The target was a lattice parameter b of 3.860 Å for AgIrRu2 (Pmmm), with a tolerance of 0.002 Å, and the setting to find was the share of Ru replaced by Pd. All runs used PBE in VASP. Only the settings 0, 6.25, 12.5 and 25 % were available for runs, so I could not check anything in between.

I started at 0 %, which gave 3.899 Å. The result from the first run, made at an end setting, was too high. Because no setting existed past that end, the search could only continue in one direction, and 12.5 % gave 3.881 Å.

From a linear estimate based on the last two runs, the target lay at about 27.1 %. I used 25 %, the nearest setting available, and got 3.859 Å. That was within the tolerance of the target, so the search stopped there.